## Searching crystals that contain tellurium for a given mean nearest-neighbour distance

Among 11 crystals that contain tellurium, one is wanted with a mean nearest-neighbour distance of 2.7632 Å, give or take 0.0300 Å. The mean nearest-neighbour distance comes from PBE calculations in GPAW 26.7.0, run for one candidate at a time.

Below is the mean atomic mass of each candidate, known beforehand.

```
candidate           mean atomic mass (u)
Cd2HgTe2Se (I-4m2)                   127
Ba2HfTe4 (I4/mmm)                    138
NbTe4 (P4/mcc)                       121
ScNbTe3 (R-3)                        104
BaCd2TeC (P3m1)                      100
K6CdTe4 (P6_3mc)                      78
Cd2TeO (P3m1)                         92
Al2TeC (R3m)                          48
Cu6TeS5 (P3m1)                        56
Cd3Te2S (I4/mmm)                     104
NbMoTe3 (P2_1/m)                     114
```

As a guide, earlier results show that crystals that contain tellurium with a higher mean atomic mass mostly have a larger mean nearest-neighbour distance. First up is Cd2TeO, with a result of 2.3782 Å. The value falls short, so the search turns to Cd2HgTe2Se, whose mean atomic mass is higher at 127 u. Its result is 2.7824 Å. This crystal is within the tolerance, and the search is complete.